Target volume per atom: candidates from crystals that contain bismuth

This search goes through 9 crystals that contain bismuth one at a time, calculating the volume per atom with TM in VASP 6.6.1, until one reaches 32.588 Å³ within 0.800 Å³. Known values of mean atomic mass for all candidates:

\begin{tabular}{lr}
\hline
candidate & mean atomic mass (u) \\
\hline
Al2GaBi2P (Imm2) & 95.4 \\
Al2GaCd3Bi3Te3 (Cm) & 122.6 \\
Si2Bi2O7 (Fd-3m) & 53.3 \\
Ge2Bi2O7 (Fd-3m) & 61.4 \\
GaBi (zinc blende) & 139.4 \\
CdBiO3 (R3) & 73.9 \\
LuAl2BiO6 (P4/mmm) & 53.4 \\
SrBi2S6 (P-31m) & 77.5 \\
BiSb (R3m) & 165.4 \\
\hline
\end{tabular}

Earlier results for crystals that contain bismuth show that those with a higher mean atomic mass mostly have a larger volume per atom, which guides the choice here. Starting with GaBi: 31.469 Å³. Since that is too low, BiSb is run next for its higher mean atomic mass (165.4 u). It gives 32.102 Å³. This is the crystal we were looking for, so the search stops here.